Using LDA in SIESTA, I searched 9 crystals that contain iridium for a density of states near the Fermi level of 0.84 states/eV per atom, within 0.04 states/eV per atom, one calculation at a time. I used crystal structures that had already been relaxed with PBEsol. The mean atomic mass is already known for all candidates, as listed here:

| candidate | mean atomic mass (u) |
|---|---|
| TiIr (Pmma) | 120.0 |
| CoNiIrSi6 (P3m1) | 53.2 |
| PtIrSi2 (Pmc2_1) | 110.9 |
| Pt2RhIr (P3m1) | 171.3 |
| IrO2 (rutile) | 74.7 |
| SrIr2 (cubic Laves) | 157.4 |
| Al3Cu2Ir (P4/mmm) | 66.7 |
| RhIr3 (P-6m2) | 169.9 |
| Li3Ti2Ir3B (R3m) | 78.2 |

For crystals that contain iridium, earlier results show a clear tendency: a higher mean atomic mass mostly comes with a higher density of states near the Fermi level. I let this guide the choice.

I started with SrIr2, which gives 1.05 states/eV per atom.

The value is too high, so the next candidate has a lower mean atomic mass: TiIr, at 120.0 u, giving 0.86 states/eV per atom.

This is the crystal I was looking for, and the search ends after two runs.